This entry records a search over biaxial strain in the (001) plane for Co3Ni3Sn4S4 (Cm). The target is an in-plane stress of −1.16 GPa, within 0.20 GPa, and each run is a PET-OMat-S calculation in UPET. The available runs cover -1.6, -0.8, +0.8 and +1.6 % and nothing in between.

Starting at +0.8 %, I obtain 1.09 GPa.

With the value too high, I used what is known from physics: more stretching needs more tensile stress. That pointed me to −1.6 %, and the run gave −2.59 GPa.

A linear estimate gives about −0.67 %. The nearest available setting is −0.8 %, and there the value is −1.22 GPa.

That is close enough, so no further runs were needed.